Finding the biaxial strain in the (0001) plane that gives TiAl (WC type) a chosen density

The question for TiAl (WC type) is at which biaxial strain in the (0001) plane its density reaches 3.587 g/cm³, within 0.008 g/cm³. We answer it with PET-OMat-S calculations in UPET 0.3.1. We cannot choose the setting freely, because runs are possible only at 0, +1, +2 and +3 %.

The first run, at 0 %, gives 3.739 g/cm³. As stretching a crystal usually lowers its density, and the present value is too high, the search moves towards +1 %. With this setting we obtain 3.685 g/cm³.

A straight line through the last two runs reaches the target at about +2.8 %. The nearest setting available is +3 %, which gives 3.588 g/cm³. Since this lies within the tolerance, no further runs are needed. In total the search took three runs.